The question is which of 11 crystals that contain antimony has a shear modulus of 11.39 GPa, within 0.80 GPa. The shear modulus is calculated for one candidate at a time with PET-MAD-S 1.6+D3(BJ) in UPET. For each candidate we already have the volume per atom from earlier calculations:

| candidate | structure | volume per atom (Å³) |
|---|---|---|
| Ga6In6Sb9As2P | P1 | 29.46 |
| BiSbI6 | P312 | 41.67 |
| BiSb3Te2Se4 | Pm | 29.29 |
| BiSbS3 | R3m | 24.96 |
| B6Sb | R-3m | 10.14 |
| BiSbS2I2 | Pmc2_1 | 30.47 |
| Sb4Te2Se3S | Cm | 28.60 |
| Al4GaSb5 | R3m | 28.96 |
| BiSbTe2Se | Cm | 31.84 |
| AlGaIn4Sb2As4 | C2 | 28.13 |
| Al2In2SbAsP2 | Pmm2 | 25.30 |

Earlier results show that, for crystals that contain antimony, those with a larger volume per atom mostly have a lower shear modulus. The choice of candidates follows this.

The first candidate is BiSb3Te2Se4, with a shear modulus of 18.80 GPa. Too high, so the next choice is BiSbS2I2, whose volume per atom is larger at 30.47 Å³. The result is 11.22 GPa. This crystal matches the target within tolerance, which ends the search.